Search over strain along [0001] under uniaxial stress for a set band gap of AlGaInN3 (P3m1)

The question is which strain along [0001] under uniaxial stress brings the band gap of AlGaInN3 (P3m1) to 0.913 eV, within 0.010 eV. Calculations with WC in FLEUR MaX-R8.1 answer it. The structures were relaxed beforehand with PBEsol. Runs are possible only at -2.4, -1.2, 0, +1.2 and +2.4 %.

Run one is at 0 %. It gives 0.811 eV. The value falls short of the target. One run cannot show which way to go. A second run at -1.2 % gives 0.888 eV.

The last step helped but fell short. At -2.4 %, further along, the result is 0.954 eV. The results for -2.4 % and -1.2 % straddle 0.913 eV. These settings are neighbours. Neither result is close enough. -1.2 % gives the nearest value, 0.888 eV. A straight line between the two results meets the target near -1.7 %.